Screening crystals that contain nitrogen by band gap

Here the question is which of 12 crystals that contain nitrogen reaches a band gap of 3.727 eV, within 0.200 eV. We answer it by calculating one candidate after another with G0W0@PBE in ABINIT. The structures we use had previously been relaxed with a different method, rev-vdW-DF2.

The table below lists the mean atomic mass of each candidate, which is already known.

| candidate | structure | mean atomic mass (u) |
|---|---|---|
| BN | P-6m2 | 12.4 |
| BN | wurtzite | 12.4 |
| AlBN2 | Amm2 | 16.5 |
| GaN | Fmm2 | 41.9 |
| BN | zinc blende | 12.4 |
| AlBN2 | Pm | 16.5 |
| BN | P6_3/mmc | 12.4 |
| B2PN | P-6m2 | 16.7 |
| B2AsN | P-6m2 | 27.6 |
| BN | rock salt | 12.4 |
| GaN | P-6m2 | 41.9 |
| BN | NiAs type | 12.4 |

The search draws on a trend among crystals that contain nitrogen: in earlier results, those with a higher mean atomic mass mostly show a smaller band gap.

1. The search starts with BN (zinc blende), whose band gap comes out at 6.031 eV.
2. To bring the result down, the next candidate is B2AsN, whose mean atomic mass of 27.6 u is higher. It gives 0.592 eV.
3. The linear estimate from the two latest results points to a mean atomic mass near 18.8 u. The closest remaining candidate is B2PN, at 16.7 u, which yields 0.765 eV.
4. The value lies below the target, and AlBN2 (Amm2), with a lower mean atomic mass of 16.5 u, comes next. The calculation yields 3.721 eV.

This meets the target of 3.727 eV, so this crystal is the one sought.